Which of these 11 films that contain niobium reaches a minimum direct gap of 0.8 eV, within 0.1 eV? Candidates are calculated singly with PBEsol in GPAW.

Start from mean nearest-neighbour distance, known for each candidate from earlier calculations.

```
candidate         crystal structure    film  mean nearest-neighbour distance (Å)
LiNbS2(10-10)              P6_3/mmc   5.8 Å                               2.4297
NbSi2BiO8(100)                I-4m2  10.2 Å                               1.7327
NbSeBr(001)                   F-43m  10.3 Å                               2.5713
NbVBi2O8(100)                 I-4m2   7.4 Å                               1.8487
NbCuO3(11-20)                  R-3c   5.1 Å                               1.8632
Ba2LaNbO6(010)                 C2/m   6.1 Å                               2.1257
YNbSN2(11-20)                 P-6m2   7.3 Å                               2.1188
LiNbS3(11-20)                   R-3   6.1 Å                               2.3280
LaNbSi2O8(100)                I-4m2   6.9 Å                               1.7375
KLiNb2Se4(11-20)              P-3m1   8.8 Å                               2.5782
NbBiTe4(100)                 Pmn2_1   7.6 Å                               2.7082
```

Earlier results for films that contain niobium show mean nearest-neighbour distance and minimum direct gap mostly moving in opposite directions: a larger mean nearest-neighbour distance, a smaller minimum direct gap. The next candidate is chosen accordingly. We start with NbSi2BiO8(100): 1.7 eV. To bring the value down, we choose a larger mean nearest-neighbour distance. YNbSN2(11-20) has 2.1188 Å and gives 0.7 eV. This crystal meets the tolerance and ends the search.